At which strain along [100] under uniaxial stress does the volume per atom of W3MoS8 (Imm2) reach 17.83 Å³, within 0.01 Å³? Calculations with rev-vdW-DF2 in VASP 6.6.1 answer this. Calculations are available only at the following settings: -1.5, -1, -0.5 and 0 %.

A first calculation at -0.5 % yields 17.89 Å³. So far the result is too high. It is known that stretching a crystal usually gives it more volume. The search therefore continues with -1.5 % and obtains 17.78 Å³. Drawing a straight line through the last two results puts the target near -1.05 %. At the nearest setting, -1 %, the result is 17.84 Å³. With this value inside the tolerance, no further runs are needed.